Cd (hcp): the strain along [0001] under uniaxial stress that gives a chosen electron–phonon coupling constant

The electron–phonon coupling constant of Cd (hcp) is to be brought to 0.55, within 0.01, by choosing the strain along [0001] under uniaxial stress. The calculations use the unnamed code with PBEsol. Calculations can be done at -0.8, 0, +0.8 and +1.6 % and at no other setting.

The search begins at 0 %, with a result of 0.61.
The value is too high. Since a single run does not show the direction, a second one follows at -0.8 % and gives 0.55.
With this value the target of 0.55 is met, and no further run is needed.